**Finding the pressure that gives Si4SnC5 (R3m) the wanted lattice parameter a**

Question: at which pressure does Si4SnC5 (R3m) reach a lattice parameter a of 3.1306 Å, to within 0.0030 Å? The answer comes from GFN1-xTB calculations run in tblite 0.8.0. The available runs cover 0, 3, 6, 9 and 12 GPa, and nothing in between or beyond.

Starting at 0 GPa, we get 3.1845 Å. The value so far is too high. Since pressure usually shortens the lattice parameters, the next setting to try is 3 GPa, which gives 3.1695 Å. A straight line through the last two runs reaches the target at about 10.8 GPa. The nearest available setting is 12 GPa, which gives 3.1296 Å. This is close enough to the target of 3.1306 Å, and the search ends after three runs.

To keep track, the runs above are listed again in the table, in the same order in which they were made.

```
pressure (GPa),a (Å)
0,3.1845
3,3.1695
12,3.1296
```